The aim here is to find the strain along [0001] under uniaxial stress at which the maximum zone-centre phonon frequency without LO shift of LiHO (R3m) reaches 3727.61 cm⁻¹, within 1.00 cm⁻¹. This is done with calculations using r2SCAN in the unnamed plane-wave code. Only a fixed set of settings is available for the runs, namely -4.5, -3, -1.5 and 0 %.

At 0 %, the first calculation gives 3697.68 cm⁻¹.

Since the first result was too low and it came from the setting at the very end of the range, the search had to move in the only direction left. This led to −1.5 %, which gave 3706.62 cm⁻¹.

The last two results suggest, using a straight line, that the target lies at about −5.0 %. The run at −4.5 %, the nearest available setting, gives 3727.63 cm⁻¹.

With this value inside the tolerance, the search is finished.